At which biaxial strain in the (10-10) plane does the strain normal to the plane of ZnHgSe2 (P3m1) come to -1.5 %, within 0.2 %? This is answered with MACE-MPA-0 in MACE 0.3.16. The available runs are limited to -1.6, -0.8, +0.8 and +1.6 %.

A first run is made at +0.8 %. The result is -0.8 %. The next run uses +1.6 % and gives -1.6 %. This choice follows from the last result, which was too high, and from the fact that a crystal that is stretched in a plane usually gets thinner across it. At +1.6 %, the value is -1.6 %. This meets the target.